Runs with LDA in ABINIT are used to find the pressure that brings the mean nearest-neighbour distance of MgAg (CsCl type) to 2.7282 Å, within 0.0080 Å. The choice is limited to 0, 2.5, 5 and 10 GPa, since runs are possible only there.

The search starts at 0 GPa, which gives 2.8034 Å.
The value so far is too high. Since pressure usually brings the atoms closer together, the next setting is 5 GPa, which gives 2.7537 Å.
Continuing in the same direction, a run at 10 GPa gives 2.7141 Å.
The neighbouring settings 5 GPa and 10 GPa bracket the target of 2.7282 Å, but neither result lies within the tolerance. The closest is 10 GPa, with 2.7141 Å. A straight line between the two results reaches the target at about 8.2 GPa.